We search 12 crystals of space group P-3m1 for a shear modulus of 18 GPa, with a tolerance of 1 GPa. Candidates are calculated one by one using PBEsol in SIESTA.

Previous calculations provide the volume per atom of each candidate. The table lists them.

```json
[
  {"candidate": "AlIn2Sb3", "volume per atom (Å³)": 26.3},
  {"candidate": "Cs3As2Cl9", "volume per atom (Å³)": 28.1},
  {"candidate": "BaCd2As2", "volume per atom (Å³)": 26.8},
  {"candidate": "Cd2SnSe3", "volume per atom (Å³)": 24.1},
  {"candidate": "Y2Se3", "volume per atom (Å³)": 26.1},
  {"candidate": "CaMg2Bi2", "volume per atom (Å³)": 29.8},
  {"candidate": "CaMg2Sb2", "volume per atom (Å³)": 27.9},
  {"candidate": "Ba2NaLiPd2H6", "volume per atom (Å³)": 14.9},
  {"candidate": "CaMg2As2", "volume per atom (Å³)": 23.2},
  {"candidate": "Ba2SrO3", "volume per atom (Å³)": 19.5},
  {"candidate": "CsKBr2", "volume per atom (Å³)": 40.0},
  {"candidate": "SrAg2Se2", "volume per atom (Å³)": 24.2}
]
```

Among crystals of space group P-3m1, a larger volume per atom has mostly gone with a lower shear modulus in earlier results. The search uses this to choose candidates. For Y2Se3, the first candidate, the calculation gives 15 GPa. We need a higher value and therefore a smaller volume per atom. The next candidate, SrAg2Se2 (24.2 Å³), yields 19 GPa. The result matches the target of 18 GPa, so this is the crystal sought. The search ends after two runs.